The goal is a crystal with a band gap of 3.07 eV, within 0.10 eV, from among 13 crystals of four elements. Each candidate is computed separately using HSE06@PBE in GPAW. The crystal structures were relaxed beforehand with PBEsol. Known values of mean atomic mass for the candidates are listed below.

| candidate | mean atomic mass (u) |
|---|---|
| Na2Cd3SeS3 (R3m) | 62.04 |
| Al2Ga3InP6 (R3) | 46.98 |
| Al5InAs3P3 (Cm) | 47.28 |
| ZrSi3Ge2N8 (Pm) | 30.91 |
| HfSi2PbO8 (I-4m2) | 47.49 |
| Zr2SiGeO8 (I-4) | 34.26 |
| Cd4Te2SeS (Pm) | 101.98 |
| Ga4TeSeS2 (Pm) | 68.70 |
| InGaZnO4 (Imma) | 44.85 |
| Ba2ZrHfO6 (P4/mmm) | 64.04 |
| Cd2Pb2SeS3 (P3m1) | 101.80 |
| Ba2LaTaO6 (Fm-3m) | 69.05 |
| Mg2Zn2SeS3 (P3m1) | 44.32 |

The choice is guided by earlier results for crystals of four elements. In these, a higher mean atomic mass mostly accompanies a smaller band gap.

Ga4TeSeS2 is calculated first and gives a band gap of 1.96 eV.

Since the value is too low, the search moves to a lower mean atomic mass. HfSi2PbO8, with 47.49 u, gives 3.03 eV.

The result matches the target of 3.07 eV within the tolerance. This crystal is the one looked for.